**Locating the strain along [110] under uniaxial stress at which GaP (zinc blende) attains a given volume per atom**

We sought the strain along [110] under uniaxial stress at which the volume per atom of GaP (zinc blende) reaches 20.293 Å³ to within 0.020 Å³, using PBEsol calculations in VASP 6.6.1. Runs are available at -2, -1, 0, +1 and +2 % and at no other settings.

At 0 %, the initial run gave a value of 20.071 Å³.

It is known that stretching a crystal usually gives it more volume. With the current value too low, the search moved to +1 %, where the result was 20.178 Å³.

From a linear estimate through the last two runs, the target should be reached at roughly +2.1 %. At +2 %, the closest accessible setting, the value was 20.284 Å³.

The result is within the tolerance, and no further runs were needed. In total the search took three runs.